### Screening crystals that contain ruthenium for a target density

Sought here is a crystal among 13 crystals that contain ruthenium with a density of 9.60 g/cm³, within 0.20 g/cm³. Values come from PBE in VASP, one candidate at a time.

For guidance, the known mean atomic mass of each candidate appears in the following table.

| candidate | structure | mean atomic mass (u) |
|---|---|---|
| Al5Co2PtRu2 | P4mm | 65 |
| Ga5Co2Ru3 | R-3m | 77 |
| TaRu3 | Cu3Au type | 121 |
| RuC2 | Pmmn | 42 |
| ZrPdRuSi2 | I-4m2 | 71 |
| RuWMo2 | Heusler | 119 |
| Co3Ru | Cu3Au type | 69 |
| Co2PdRuGe4 | Pm | 77 |
| ZrNiRuSi2 | I-4m2 | 61 |
| Al3Ni3Ru2 | Pmm2 | 57 |
| HfRuN2 | P-3m1 | 77 |
| TiRu | CsCl type | 74 |
| Ru2SiGe | Pmn2_1 | 76 |

Earlier results for crystals that contain ruthenium show that those with a higher mean atomic mass mostly have a higher density. This guides the choice. Starting with Al3Ni3Ru2 gives 7.52 g/cm³. Below target, so the search moves to a higher mean atomic mass: Ga5Co2Ru3 at 77 u gives 9.68 g/cm³. The search ends here, after two runs: this crystal meets the target, 9.60 g/cm³.